This search goes through 10 crystals that contain lanthanum until one reaches a formation energy of -3.2524 eV/atom within 0.1000 eV/atom. Calculations use PBEsol in Quantum ESPRESSO, one candidate at a time. The mean atomic mass is available for each candidate beforehand:

```
candidate   structure  mean atomic mass (u)
LaCu5          P6/mmm                 76.11
Cs2NaLaCl6      Fm-3m                 64.04
LiLaW2S8          I-4                 64.17
KLaZr2O6         Amm2                 45.64
LaPd2Ge2       I4/mmm                 99.40
La3Cd2Hg        P-3m1                140.36
LaScNb2O8         I-4                 41.47
LaNbO4           C2/c                 49.30
LaNbPb2O6      P4/mmm                 74.22
LaCo5          P6/mmm                 72.26
```

The choice of candidate follows a trend seen in earlier results for crystals that contain lanthanum: a higher mean atomic mass mostly comes with a higher formation energy. For Cs2NaLaCl6, the first candidate, the calculated formation energy is -2.1993 eV/atom. Too high. The next candidate, KLaZr2O6, has a lower mean atomic mass of 45.64 u and gives -3.2858 eV/atom. KLaZr2O6 meets the target of -3.2524 eV/atom with -3.2858 eV/atom, after two runs.